### Dependence of the density of Sr3Al2Sn2 (Immm) on biaxial strain in the (001) plane

This entry determines the biaxial strain in the (001) plane at which the density of Sr3Al2Sn2 (Immm) reaches 3.90 g/cm³, within 0.01 g/cm³, using MACE-MPA-0 calculations in MACE 0.3.16. The data cover the settings 0, +1.5, +3 and +4.5 % and no others.

Starting at 0 % yields 4.16 g/cm³. At this point the value is too high. From physics, stretching a crystal usually lowers its density, so +1.5 % comes next, with a result of 4.07 g/cm³. Drawing a straight line through the two latest results puts the target near +4.3 %. At +4.5 %, the nearest setting, the result is 3.90 g/cm³. Here the result is close enough to 3.90 g/cm³ to fall within the tolerance, which ends the search.